# Searching crystals with the spinel structure that contain nitrogen for a given lattice parameter a

For 8 crystals with the spinel structure that contain nitrogen I look for a lattice parameter a of 7.91 Å, allowing 0.03 Å. The lattice parameter a is calculated in VASP with PBEsol, one candidate after another.

I list the candidates with their mean atomic mass, which is known in advance.

| candidate | mean atomic mass (u) |
|---|---|
| Hf2SiN4 | 63.0 |
| Zr2SiN4 | 38.1 |
| SiSn2N4 | 45.9 |
| Fe2GeN4 | 34.3 |
| ZrHf2N4 | 72.0 |
| Si2GeN4 | 26.4 |
| Ge2SiN4 | 32.8 |
| ZrSi2N4 | 29.1 |

In earlier results for crystals with the spinel structure that contain nitrogen, crystals with a higher mean atomic mass mostly had a larger lattice parameter a. I rely on this when picking the next candidate.

A first calculation, for Hf2SiN4, gives a lattice parameter a of 8.61 Å. That is too high, so I turn to a crystal with a lower mean atomic mass: Fe2GeN4, whose mean atomic mass is 34.3 u. It gives 8.00 Å. The linear estimate through the last two points is a mean atomic mass of 30.1 u. The nearest candidate still open is ZrSi2N4, with 29.1 u. The result is 8.24 Å. The result for ZrSi2N4 moved away from the target, against the rule of thumb, so mean atomic mass is not all that counts. I continue the search. To bring the value down I take Si2GeN4, whose mean atomic mass of 26.4 u is lower. It yields 7.90 Å. This is the crystal I was looking for.